At which biaxial strain in the (001) plane does Na2Zn2SiSe (P4mm) reach a density of 3.933 g/cm³, to within 0.020 g/cm³? This is settled by PBEsol calculations run in VASP 6.6.1. Of all possible settings, only -3, -1.5, 0, +1.5 and +3 % can be used in a run.

The search starts at 0 %, which gives 3.853 g/cm³. Because stretching a crystal usually lowers its density, a value that is too low means stepping toward -3 %. Result: 4.012 g/cm³. The target should fall at about -1.5 %, going by a straight line through the last two runs. -1.5 % is the nearest available choice and gives 3.935 g/cm³. This meets the tolerance. Search finished.